One of 11 crystals with the zinc-blende structure with a band gap of 2.16 eV, within a tolerance of 0.10 eV, is sought. The candidates are calculated in turn with r2SCAN+D3(BJ), using GPAW.

For each candidate, the formation energy has already been calculated. The values are given below.

```
candidate,formation energy (eV/atom)
CdSe,-0.73
GaSe,-0.20
ZnO,-1.63
MgSe,-1.46
BeTe,-0.45
InN,-0.12
GaTe,-0.01
AlSb,-0.24
CdS,-0.84
MgO,-2.85
CdTe,-0.52
```

For crystals with the zinc-blende structure, a higher formation energy has mostly been found to go with a smaller band gap in earlier results, and the choice of the next candidate is guided accordingly. The first candidate is GaTe, for which a band gap of 0.00 eV is obtained. To raise the result, a crystal with a lower formation energy is required, and MgSe, with −1.46 eV/atom, is selected. It gives 3.41 eV. From a straight line through the two most recent results, a formation energy of about −0.93 eV/atom is expected to meet the target. The next candidate is CdS, whose formation energy of −0.84 eV/atom comes closest, and the result is 1.55 eV. The search closes without a crystal being identified. From the values computed so far and from the guiding rule, a formation energy between −1.46 eV/atom and −0.84 eV/atom is indicated for the sought crystal. No candidate that remains untried lies within this range. The nearest value, 1.55 eV, was found for CdS.